Among 10 point defects in crystals that contain nitrogen, which one has a maximum gap near the Fermi level of 0.582 eV, within 0.100 eV? I find out with r2SCAN calculations in VASP 6.6.1, one crystal at a time. The table below lists the distance to the site's neighbours of each candidate, taken from earlier calculations.

| candidate | crystal structure | defect | mean distance to neighbours (Å) |
|---|---|---|---|
| ZnN2O6 | Pa-3 | Si-doped, cell of 36 atoms | 1.556 |
| ScAlN2 | Cm | Mg-doped, cell of 24 atoms | 2.083 |
| GaBPN | Pmn2_1 | Hg-doped, cell of 32 atoms | 2.218 |
| SrMg2N2 | P-3m1 | C-doped, cell of 30 atoms | 2.274 |
| AlBN2 | P3m1 | Ge-doped, cell of 36 atoms | 1.843 |
| Si5GeN8 | Cc | Ce-doped, cell of 28 atoms | 2.174 |
| Al2GaIn3N6 | P3m1 | Sc-doped, cell of 36 atoms | 2.071 |
| Y3Sc4N7 | C2/m | 12.5% Ca | 2.441 |
| TaNbN2 | Imm2 | 11.1% Zr | 2.282 |
| YSc4N5 | I4/m | 20% O | 2.337 |

I choose the candidates using a trend from earlier results: among point defects in crystals that contain nitrogen, the maximum gap near the Fermi level is mostly smaller where the distance to the site's neighbours is larger. For Sc-doped Al2GaIn3N6, the first candidate, I get a maximum gap near the Fermi level of 0.782 eV. Since the value is too high, I move to Mg-doped ScAlN2, whose distance to the site's neighbours is larger at 2.083 Å. The result is 3.182 eV. The rule of thumb fails for Mg-doped ScAlN2, whose result moved away from the target. Clearly distance to the site's neighbours does not decide everything. I continue. Since the value is too high, I move to Y3Sc4N7 with 12.5% Ca, whose distance to the site's neighbours is larger at 2.441 Å. The result is 0.641 eV. So this crystal is the one I wanted, and I stop here.